The search covers 12 crystals that contain manganese and looks for a transverse speed of sound of 3.60 km/s, allowing 0.08 km/s. Candidates are calculated singly with PET-OMat-S, using UPET 0.3.1.

The table below gives the mean atomic mass of each candidate, which is available before the search begins.

| candidate | structure | mean atomic mass (u) |
|---|---|---|
| Mn4BC | P4/mcc | 40 |
| Mn3Fe6SiGe2 | Immm | 56 |
| TiMn2Ga5 | I4/mmm | 63 |
| MnMo | CsCl type | 75 |
| MnFe2Pd7Pt2 | Pmm2 | 108 |
| TiMnP2 | P-3m1 | 41 |
| Mn2HgTe3 | I-4m2 | 116 |
| TaV2Mn3Sn2 | Amm2 | 86 |
| MnFeCo3Pt3 | P4mm | 109 |
| Mn2Al | I4/mmm | 46 |
| TiMnRh2 | Heusler | 77 |
| MnCo | P4/mmm | 57 |

In earlier results for crystals that contain manganese, crystals whose mean atomic mass is higher mostly have a transverse speed of sound that is lower, which serves as a guide for the selection.

The first calculation, for TaV2Mn3Sn2, yields 2.48 km/s. With the last result too low, Mn3Fe6SiGe2 is chosen next for its lower mean atomic mass of 56 u. Its calculation gives 3.62 km/s. This crystal satisfies the target within the tolerance, which ends the search after two runs.